Target: a density of 8.0 g/cm³ ± 0.2 g/cm³, sought among 13 crystals of space group P4/mmm. Each candidate is a separate PBE calculation in VASP. The mean atomic mass of each candidate is already known and is listed below.

| candidate | mean atomic mass (u) |
|---|---|
| ZnCdH4 | 30.3 |
| Sc3Ge | 51.9 |
| LaAgS2 | 77.7 |
| Si4C | 24.9 |
| Ti3CuBr | 57.4 |
| CdCl | 73.9 |
| GaSb3 | 108.8 |
| CsRu2 | 111.7 |
| Mg3S2O | 25.5 |
| KCl | 37.3 |
| MgBe2S3 | 23.1 |
| NbRu2N3 | 56.2 |
| CsBi2H4 | 79.3 |

The choice was guided by earlier results for crystals of space group P4/mmm: where the mean atomic mass is higher, the density is mostly higher as well.

A first calculation for Sc3Ge returns 4.2 g/cm³. The value is below the target, so GaSb3 is chosen for its higher mean atomic mass of 108.8 u. Its result is 6.9 g/cm³. To bring the value up, a candidate with a higher mean atomic mass is needed. CsRu2, whose mean atomic mass is 111.7 u, gives 8.0 g/cm³. This crystal is therefore the one sought, and the search ends here.